Which of the crystals that contain molybdenum reaches the wanted longitudinal speed of sound

Calculations with PBE in VASP 6.6.1 are used to find which of 13 crystals that contain molybdenum has a longitudinal speed of sound of 7.6 km/s. Candidates are taken one by one, and a deviation of up to 0.1 km/s is accepted.

The candidates and their known mean atomic masses are as follows.

| candidate | structure | mean atomic mass (u) |
|---|---|---|
| AlCo2Mo | P4/mmm | 60 |
| Co3Mo | Cu3Au type | 68 |
| NiMo3 | Cu3Au type | 87 |
| TiMoP2 | Imm2 | 51 |
| WMoC | P2_1/c | 97 |
| TiMoN2 | P-6m2 | 43 |
| Ta3Mo | Fm-3m | 160 |
| Ta2Mo | Fmmm | 153 |
| MoSi2 | P6_222 | 51 |
| Nb2MoCN2 | P-6m2 | 54 |
| TiTaMo2 | Heusler | 105 |
| TiMo3 | Cmmm | 84 |
| WMoSi4 | Cmmm | 65 |

The search relies on a trend seen in earlier results for crystals that contain molybdenum. Those with a higher mean atomic mass mostly have a lower longitudinal speed of sound.

The search starts with TiTaMo2, which gives 4.9 km/s. The value lies below the target, so the next candidate needs a lower mean atomic mass. TiMoN2, with 43 u, gives 9.1 km/s. A straight line through the last two results reaches the target at a mean atomic mass near 65 u. Next is WMoSi4, closest at 65 u, which gives 7.6 km/s. This is the crystal the search was aiming for.